# Control of the volume per atom of La4LuSc3O12 (P-1) by the strain along [001] under uniaxial stress

The volume per atom of La4LuSc3O12 (P-1) should reach 13.659 Å³, within 0.009 Å³. The strain along [001] under uniaxial stress needed for this is found from r2SCAN calculations in VASP. Calculations are available only at the following settings: -1, 0, +1 and +2 %.

A first run is made at +2 %. It gives 13.839 Å³. The value so far is too high. Since stretching a crystal usually gives it more volume, the next run uses +1 %, which gives 13.778 Å³. By a linear estimate, the target lies at about −1.0 %. The next run uses the nearest available setting, −1 %, and gives 13.656 Å³. The value falls inside the tolerance around the target, 13.659 Å³, and the search ends.

The runs described above are listed below in the order in which they were made.

| strain (%) | volume per atom (Å³) |
|---|---|
| 2 | 13.839 |
| 1 | 13.778 |
| −1 | 13.656 |